We seek, among 8 crystals that contain lead, a crystal whose maximum zone-centre phonon frequency without LO shift is 608 cm⁻¹, to within 20 cm⁻¹. Candidates are calculated one after another with PBEsol in VASP. Earlier calculations give the volume per atom of every candidate. These values are collected in the following table.

| candidate | structure | volume per atom (Å³) |
|---|---|---|
| Sr2HfPbO6 | P4/mmm | 14.4 |
| Na2CdPb | F-43m | 24.8 |
| SrPt2PbO6 | P-6m2 | 14.0 |
| HfPdPb | half-Heusler | 21.5 |
| PbI2 | Pnma | 37.1 |
| Cd2Pb2TeS3 | R3m | 31.8 |
| HgPb2TeO6 | Fm-3m | 14.4 |
| PtPb2 | fluorite | 25.2 |

Among crystals that contain lead, a larger volume per atom has in earlier results mostly gone together with a lower maximum zone-centre phonon frequency without LO shift. The search draws on this tendency.

1. The first candidate is PbI2. Its maximum zone-centre phonon frequency without LO shift comes out as 115 cm⁻¹.
2. The result falls short of the target. We therefore turn to HfPdPb, whose volume per atom of 21.5 Å³ is smaller. Its value is 178 cm⁻¹.
3. Too low a result points to a crystal with a smaller volume per atom. The choice is SrPt2PbO6, with 14.0 Å³. It yields 619 cm⁻¹.

With this result the target is met within the tolerance. This crystal is the answer, and the search took three runs.